Picking one of the films that contain gallium by its ionisation energy

The aim is to find, among 13 films that contain gallium, one with an ionisation energy of 5.03 eV, to within 0.05 eV. Candidates are calculated one after another with r2SCAN, using the unnamed plane-wave code. Here are the band gaps of all candidates, taken from earlier calculations.

```
candidate	crystal structure	film	band gap (eV)
Al2GaInN4(100)	I-4	11.3 Å	0.632
Ga3Sb2P(010)	Imm2	12.5 Å	0.511
Al4GaAs5(010)	Cm	4.0 Å	2.237
TaGaO4(010)	P2/c	16.7 Å	3.832
AlGa3As2P2(010)	Cm	9.8 Å	1.180
Ga5Sb3As2(100)	Imm2	4.2 Å	1.408
Al2Ga3InSb6(010)	Cm	13.1 Å	0.846
GaAg2BS4(100)	I-4	8.2 Å	2.017
AlGa2In2Sb5(11-20)	R3m	4.5 Å	1.374
Al2GaIn2P5(11-20)	R3m	6.0 Å	0.900
AlGa2As3(100)	Imm2	8.0 Å	1.380
AlGa4As5(11-20)	R3m	8.0 Å	1.341
GaIn4P5(11-20)	R3m	8.2 Å	1.653
```

Among films that contain gallium, a larger band gap has mostly gone with a higher ionisation energy in earlier results. The search uses this to pick candidates.

First calculated: Al4GaAs5(010), giving 5.85 eV.

The result is too high. We move to a crystal with a smaller band gap, AlGa2In2Sb5(11-20) (1.374 eV), which gives 5.11 eV.

The linear estimate from the last two results is a band gap of about 1.281 eV. The closest remaining candidate is AlGa4As5(11-20) (1.341 eV). It gives 5.31 eV.

The calculation for AlGa4As5(11-20) moved away from the target. The band gap does not decide everything, and the search continues from here. Since the value lies above the target, we take Al2GaIn2P5(11-20), whose band gap is smaller at 0.900 eV. Its result is 5.67 eV.

For Al2GaIn2P5(11-20) the value went the wrong way. This shows that band gap is only a rough guide, and the search continues. Since the value lies above the target, we take Ga3Sb2P(010), whose band gap is smaller at 0.511 eV. Its result is 4.73 eV.

From the last two results, a straight line meets the target at a band gap of roughly 0.635 eV. Among those left, Al2GaInN4(100) is nearest with 0.632 eV, and its result is 5.04 eV.

This crystal is the one that was looked for, so the search stops here.